We sought, among 8 crystals that contain cadmium, one with a band gap of 1.458 eV, within 0.030 eV. The band gap was calculated for one candidate at a time, using r2SCAN+D3(BJ) in VASP 6.6.1. The crystal structures used here had previously been relaxed with r2SCAN.

Each candidate's mean atomic mass, known in advance, appears in the table below.

| candidate | structure | mean atomic mass (u) |
|---|---|---|
| Zn2Cd2SeS3 | R3m | 66.34 |
| Cs2CdPbBr6 | P4/mmm | 106.49 |
| Zn3CdSe4 | Pmm2 | 78.05 |
| Cd2Hg2TeSeS2 | Amm2 | 112.09 |
| ZnGa2In2CdO8 | Pm | 48.20 |
| Cd3Se2S | I-4m2 | 87.87 |
| MgCdSi4Sn2O12 | C2 | 33.92 |
| InCdS2Br | C2/m | 74.25 |

In earlier results for crystals that contain cadmium, those with a higher mean atomic mass were mostly found to have a smaller band gap, and the candidates were selected accordingly.

For Zn2Cd2SeS3, the first candidate, the calculated band gap is 0.967 eV. Next, ZnGa2In2CdO8 was chosen for its lower mean atomic mass of 48.20 u, since the previous value was too low. It yields 1.467 eV. The search among crystals stopped here, with the sought crystal identified after two runs.